## Finding the strain along [0001] under uniaxial stress at which TiSiC2 (P3m1) reaches the wanted transverse strain

The question here is at which strain along [0001] under uniaxial stress the transverse strain of TiSiC2 (P3m1) reaches -0.10 %, within 0.03 %. I answered it with PET-MAD-S 1.6 calculations in UPET. I should say that runs are possible at -1, -0.5, +0.5 and +1 % and at nothing in between.

I started at -1 %, which gave 0.28 %. Up to now the value is too high. It is known that a crystal that is stretched in one direction usually shrinks across it. Following that, the search moves on to -0.5 %, where the result is 0.14 %. A straight line through the last two runs reaches the target at about +0.36 %. The nearest setting available is +0.5 %, which gave -0.12 %. That meets the target within the tolerance, so there was no need to go further. In all, the search used three runs.